Here we look for the share of Ge replaced by Si at which the shear modulus of GeO2 (rutile) equals 156.5 GPa, within 4.0 GPa, based on PET-OMAD-S calculations in UPET. Runs are available only at the following settings: 0, 25, 50, 75 and 100 %.

The search starts at 25 %, which gives 140.2 GPa.

Too low so far. To find out which way to move, a second run is done at 50 %, with a result of 158.7 GPa. That falls within the tolerance, which completes the search in two runs.